## Adjusting the strain along [1-100] under uniaxial stress to reach a set volume per atom in LiNbO3 (R-3c)

We sought the strain along [1-100] under uniaxial stress at which the volume per atom of LiNbO3 (R-3c) reaches 10.63 Å³ to within 0.01 Å³, using PBEsol calculations in VASP. Runs are available at 0, +1, +2 and +3 % and at no other settings.

An initial calculation at +2 % returned 10.68 Å³. It is known that stretching a crystal usually gives it more volume. With the current value too high, the search moved to 0 %, where the result was 10.58 Å³.

The last two results, joined by a straight line, point to about +1.0 %. A calculation at the nearest available setting, +1 %, gave 10.63 Å³. The result is within the tolerance, and no further runs were needed. In total the search took three runs.